# Finding the pressure that gives FeRuBi2O6 (C2/m) a target lattice parameter b

Which pressure gives FeRuBi2O6 (C2/m) a lattice parameter b of 5.407 Å, to within 0.002 Å? Runs with r2SCAN in VASP settle the question. For this task, you pick your runs from 0, 1.5, 3 and 4.5 GPa and from nothing else.

You start at 0 GPa and obtain 5.437 Å. The current value is too high. From physics we know that pressure usually shortens the lattice parameters, so 3 GPa is the sensible next choice. It yields 5.406 Å. This lies within the tolerance, so the search stops. If you interpolate between the runs, you get about 2.90 GPa for exactly 5.407 Å.